Matching a required mean nearest-neighbour distance within a set of crystals that contain lanthanum

Calculations with SevenNet-0 in SevenNet 0.13.0 are used to find, among 13 crystals that contain lanthanum, one whose mean nearest-neighbour distance equals 2.889 Å within 0.040 Å. One candidate is calculated at a time. The mean atomic mass of each candidate is already known and is listed below.

| candidate | structure | mean atomic mass (u) |
|---|---|---|
| LaCl3 | Fm-3m | 61.31 |
| LaAl3Hg | I4mm | 84.09 |
| LaIn3 | Cu3Au type | 120.84 |
| LaFeS3 | cubic perovskite | 58.19 |
| LaLuMgO4 | I4mm | 57.45 |
| La3TiAl2O9 | P-3m1 | 44.17 |
| LaTiRuSnO6 | F-43m | 50.26 |
| LaCo2Si | R-3m | 71.22 |
| La2Ni5Cu5 | Amm2 | 74.08 |
| Ba2LaVO6 | C2/m | 56.05 |
| RbLaZrHfO6 | Cm | 59.01 |
| LaH2 | fluorite | 46.98 |
| La4InGe4Sn | P4/m | 107.97 |

The search draws on a tendency seen in earlier results for crystals that contain lanthanum, where those with a higher mean atomic mass mostly also have a larger mean nearest-neighbour distance.

1. The first calculation, for LaTiRuSnO6, yields 2.130 Å.
2. Since the result is below target, LaAl3Hg is chosen for its higher mean atomic mass of 84.09 u. It gives 2.788 Å.
3. This result is too low. A crystal with a higher mean atomic mass is therefore next. This is La4InGe4Sn, with a mean atomic mass of 107.97 u. It gives 2.898 Å.

This value lies within the tolerance, which identifies the crystal sought. The search stops after three runs.